We want to find the strain along [0001] under uniaxial stress at which ZnGeN2 (R3m) has a transverse strain of −0.201 %, within 0.040 %. The runs are done with PBEsol in GPAW. Keep in mind that calculations are available only at -2, -1, +1 and +2 %, so the answer has to be one of these settings.

The calculation at +2 % comes out at −0.392 %. So far the result is too low. Recall that a crystal that is stretched in one direction usually shrinks across it. Following that, we try −1 % next and obtain 0.215 %.

Fitting a straight line to the last two results suggests +1.1 %. Rounding to the nearest available setting, we run +1 % and get −0.203 %. That is close enough to the target of −0.201 %, and the search ends after three runs.